The task is to find, among 11 crystals that contain magnesium, a crystal whose Debye temperature is 616 K within 10 K. Each candidate is calculated in turn with MACE-MPA-0, using MACE 0.3.16. Previous calculations supply the volume per atom for all candidates. They are collected in the following table.

| candidate | volume per atom (Å³) |
|---|---|
| MgZr2O5 (Cmcm) | 14.05 |
| CaMgTi4O8 (Amm2) | 10.57 |
| CaMgV2P4 (P4/mmm) | 17.46 |
| MgHfO3 (Cmce) | 12.43 |
| LaMg2SbO6 (R-3) | 13.23 |
| MgCdO2 (Cm) | 14.43 |
| MgTi2CdO6 (R3) | 11.26 |
| MgZn2CuO4 (Cm) | 12.25 |
| MgHgO2 (P3m1) | 15.01 |
| SrMgO2 (Pnma) | 14.29 |
| MgZnHg2Se4 (Pmm2) | 28.12 |

The choice of candidate rests on a trend from earlier results for crystals that contain magnesium. Those with a larger volume per atom mostly show a lower Debye temperature. For the first candidate, MgTi2CdO6, the result is 511 K. The result is too low. With a smaller volume per atom of 10.57 Å³, CaMgTi4O8 is next and gives 613 K. This crystal is the one sought, and the search ends.